Adjusting the thickness of a film with (0001) faces to set the electron affinity of MgSnO3 (R-3)

We determine, through calculations with LDA in GPAW 26.7.0, the thickness of a film with (0001) faces at which the electron affinity of MgSnO3 (R-3) equals 3.233 eV within 0.020 eV. Runs were possible at 4.6, 9.3, 13.9 and 18.6 Å and at no other settings, which limits the question to these points.

The first run, at 18.6 Å, gives 3.306 eV.

With the first run at a limit of the range and its value too high, the search could move in one direction only. It turned next to 13.9 Å, and the result was 3.244 eV. The search ends at 13.9 Å, where the result of 3.244 eV meets the target of 3.233 eV, after two runs.